## Tuning the mean nearest-neighbour distance of Zn2InCuSe4 (I-42m) by varying the pressure

For Zn2InCuSe4 (I-42m), find the pressure that gives a mean nearest-neighbour distance of 2.418 Å, within 0.001 Å. Method PET-MAD-S 1.6+D3(BJ), program UPET 0.3.1. Choice of setting is restricted to 0, 0.5, 1, 1.5 and 2 GPa.

Beginning at 0 GPa: 2.437 Å. So far the value is too high. It is known that pressure usually brings the atoms closer together, so the next run uses 0.5 GPa and gives 2.430 Å. The last two points, joined by a straight line, give about 1.36 GPa. Closest available is 1.5 GPa, giving 2.418 Å. This is within tolerance, and the search ends after three runs.